This entry searches 11 crystals that contain oxygen for a Young's modulus of 90.9 GPa, allowing a deviation of 8.0 GPa. Each candidate is calculated separately with PBEsol in VASP 6.6.1. For each of the candidates, the formation energy is already known from previous calculations and is shown below.

| candidate | formation energy (eV/atom) |
|---|---|
| HfTiSn2O8 (P-1) | -2.54 |
| Sr2VGaO6 (Fm-3m) | -2.66 |
| Ba2TaBiO6 (Fm-3m) | -2.61 |
| Ag3IO (Pm-3m) | -0.09 |
| Ta2NbSbO10 (Pm) | -2.36 |
| ZrSiO (P4/nmm) | -1.92 |
| NaLi2Co3O6 (C2/m) | -1.50 |
| YAsO4 (I4_1/a) | -2.48 |
| Zn3CdO4 (P3m1) | -1.34 |
| MgZnIn4O8 (F-43m) | -1.79 |
| ScAlO3 (R3c) | -3.36 |

The choice follows a trend seen in earlier results for crystals that contain oxygen, in which a higher formation energy mostly goes with a lower Young's modulus.

MgZnIn4O8 is calculated first and gives 157.4 GPa. Since the value is too high, Zn3CdO4 is calculated next, its formation energy (-1.34 eV/atom) being higher. The result is 86.0 GPa. This value agrees with the target of 90.9 GPa within the tolerance, so this crystal is the one sought.